**Finding a target effective electron mass among crystals that contain cadmium**

This section looks for an effective electron mass of 0.091 mₑ, within 0.009 mₑ, among 9 crystals that contain cadmium. We compute the effective electron mass of each candidate separately, with r2SCAN in VASP. The table below gives the minimum direct gap of every candidate. These values come from earlier calculations.

| candidate | structure | minimum direct gap (eV) |
|---|---|---|
| Cd2HgTe2S | Imm2 | 0.47 |
| Cd3Te2Se | Imm2 | 0.98 |
| LiInCd2Se4 | I-42m | 1.64 |
| Zn3Cd5Se4S4 | Cm | 1.23 |
| Ga2CdS4 | spinel | 2.16 |
| CdHClO | P6_3mc | 3.10 |
| Cd4Te2SeS | Cm | 0.90 |
| MgZn4CdO6 | Cm | 1.11 |
| RbCdI3 | P6_3mc | 2.36 |

The choice follows a trend seen in earlier results for crystals that contain cadmium. Those with a larger minimum direct gap mostly have a larger effective electron mass.

The search begins with CdHClO, which gives an effective electron mass of 0.325 mₑ. This is too high. So a crystal with a smaller minimum direct gap is next: Ga2CdS4, with a minimum direct gap of 2.16 eV. It gives 0.295 mₑ. Too high. The next candidate should have a smaller minimum direct gap. Zn3Cd5Se4S4, at 1.23 eV, gives 0.134 mₑ. From the last two results, a linear estimate gives a minimum direct gap of about 0.98 eV. Among the remaining crystals, Cd3Te2Se is nearest, at 0.98 eV. The calculation gives 0.089 mₑ. This is the crystal that was sought.